# Screening crystals that contain zirconium for a given minimum direct gap

The question is which of 13 crystals that contain zirconium reaches a minimum direct gap of 6.4 eV, with a tolerance of 0.2 eV. GLLB-SC calculations in GPAW test one candidate at a time. The crystal structures were relaxed beforehand with PBE+D3(BJ).

The mean atomic mass of each candidate is already known:

| candidate | mean atomic mass (u) |
|---|---|
| ZrHfGe2O8 (Pmm2) | 45 |
| ZrSeS (P3m1) | 67 |
| ZrHfS4 (P-3m1) | 66 |
| ZrHf2S6 (R-3) | 71 |
| ZrSnS4 (P-3m1) | 56 |
| MgZrO3 (P4mm) | 33 |
| ZrSeS (P2/m) | 67 |
| ZrHfSn2S8 (P3m1) | 64 |
| ZrPtS4 (P3m1) | 69 |
| ZrHfSi2O8 (Amm2) | 38 |
| ZrHfSe3S (Pm) | 90 |
| ZrHfS4 (C2/m) | 66 |
| Zr2HfS6 (C2/m) | 61 |

Earlier results for crystals that contain zirconium link mean atomic mass and minimum direct gap: where the mean atomic mass is higher, the minimum direct gap is mostly smaller. This rule guides the search. The first candidate is ZrHfSi2O8, and its minimum direct gap comes out as 6.0 eV. Since the value is too low, MgZrO3 follows, with its lower mean atomic mass of 33 u. The result is 6.3 eV. This crystal is the one that was looked for, so the search ends here.